We are looking for a formation energy of −0.26 eV/atom, within 0.02 eV/atom, among 9 crystals of space group P3m1 that contain phosphorus. The formation energy is calculated for one crystal at a time, with PBEsol+D3(BJ) in GPAW.

We already know the mean atomic mass of every candidate, as listed below.

```
candidate	mean atomic mass (u)
ZnGeAsP	60.98
In3AsP2	80.22
Ga3AsP2	57.67
AlIn2Sb2P	88.52
Al3AsP2	36.30
AlIn2AsP2	65.58
Al2GaP2N	33.27
ZnPbAsP	94.62
B3AsP2	28.22
```

Earlier results for crystals of space group P3m1 that contain phosphorus show that those with a higher mean atomic mass mostly have a higher formation energy. We use this to guide the choice.

We start with ZnGeAsP, which gives −0.07 eV/atom. Since the result exceeds the target, the next candidate has a lower mean atomic mass. This is Al3AsP2 (36.30 u), which gives −0.46 eV/atom. Being below the target, the result points to a higher mean atomic mass. For Ga3AsP2 (mean atomic mass 57.67 u), the calculation gave −0.31 eV/atom. The search ends without finding a suitable crystal. By our rule and the values computed so far, the mean atomic mass should lie between 57.67 u and 60.98 u, yet none of the remaining candidates falls there. The closest result was for Ga3AsP2, which gave −0.31 eV/atom.